**Strain along [1-100] under uniaxial stress and the mean nearest-neighbour distance of AlGaSbAs (P3m1)**

The task for AlGaSbAs (P3m1) is to find the strain along [1-100] under uniaxial stress that brings its mean nearest-neighbour distance to 2.5432 Å, within 0.0004 Å, using PBE+D3 calculations in CP2K 2026.2. Only 0, +1.2, +2.4 and +3.6 % are available as settings for the runs.

At 0 %, the first calculation returns 2.5378 Å.

Result too low at this point. It is known that stretching a crystal usually moves its atoms apart. Following that, +1.2 % was tried and gave 2.5403 Å.

A straight line through the last two runs reaches the target near +2.6 %. The nearest available setting is +2.4 %, which gives 2.5431 Å.

Close enough to 2.5432 Å. Done after three runs.